**Crystals of space group P6/mmm with a prescribed maximum zone-centre phonon frequency without LO shift**

This entry seeks, among 12 crystals of space group P6/mmm, one with a maximum zone-centre phonon frequency without LO shift of 268.5 cm⁻¹, within 10.0 cm⁻¹. The maximum zone-centre phonon frequency without LO shift is calculated for one candidate at a time with PET-OMat-S in UPET 0.3.1.

Below, the volume per atom of each candidate is given as found in earlier calculations.

<table>
<tr><th>candidate</th><th>volume per atom (Å³)</th></tr>
<tr><td>Mg2ReB6</td><td>9.188</td></tr>
<tr><td>TiFe6Si6</td><td>12.045</td></tr>
<tr><td>YZn3C2</td><td>13.178</td></tr>
<tr><td>Nb</td><td>18.709</td></tr>
<tr><td>LaYRh6Sn4</td><td>20.125</td></tr>
<tr><td>HfFe6Si6</td><td>12.271</td></tr>
<tr><td>LaCu2</td><td>20.713</td></tr>
<tr><td>LaRu3Pb2</td><td>21.356</td></tr>
<tr><td>LaCu3Sn2</td><td>20.230</td></tr>
<tr><td>YIn3Si2</td><td>24.168</td></tr>
<tr><td>ZrFe6Si6</td><td>12.342</td></tr>
<tr><td>In2Ni3Au</td><td>17.193</td></tr>
</table>

In earlier results for crystals of space group P6/mmm, crystals whose volume per atom is larger mostly had a lower maximum zone-centre phonon frequency without LO shift. The search follows this rule within the family. The first candidate is YIn3Si2, with a maximum zone-centre phonon frequency without LO shift of 242.0 cm⁻¹. The value is below the target. A candidate with a smaller volume per atom, LaRu3Pb2 at 21.356 Å³, gives 219.1 cm⁻¹. LaRu3Pb2 does not follow the rule of thumb: its result lies further from the target. The volume per atom is only part of the picture. Since the result falls short of the target, LaYRh6Sn4 follows, its volume per atom being smaller at 20.125 Å³. The result is 271.0 cm⁻¹. This crystal matches the target of 268.5 cm⁻¹ and is the one that was looked for. The search ends after three runs.